For Cd2AsI (P-6m2), I need the pressure that brings the lattice parameter c to 7.3964 Å, within 0.0050 Å. The runs use MACE-MPA-0 in MACE 0.3.16. My choice is limited to 0, 0.5, 1 and 2 GPa.

I begin with 0 GPa and get 7.4264 Å. The value so far is too high. Since pressure usually shortens the lattice parameters, I moved to 0.5 GPa, which gave 7.3970 Å. This is close enough to 7.3964 Å. The search ends after two runs.